Which biaxial strain in the (001) plane brings the mean nearest-neighbour distance of Sr2TiNbO6 (P4/mmm) to a set value?

For Sr2TiNbO6 (P4/mmm), find the biaxial strain in the (001) plane that gives a mean nearest-neighbour distance of 2.1353 Å, to within 0.0005 Å. You compute each setting with PET-MAD-S 1.6 in UPET. Only the settings 0, +0.5, +1 and +1.5 % are available for runs.

The search begins at +1 %, which gives 2.1387 Å. The current value is too high. From physics we know that stretching a crystal usually moves its atoms apart, so 0 % is the sensible next choice. It yields 2.1313 Å. The last two runs, joined by a straight line, suggest about +0.54 %. The closest available choice is +0.5 %, and it yields 2.1356 Å. The value is within the tolerance, and the search ends after three runs.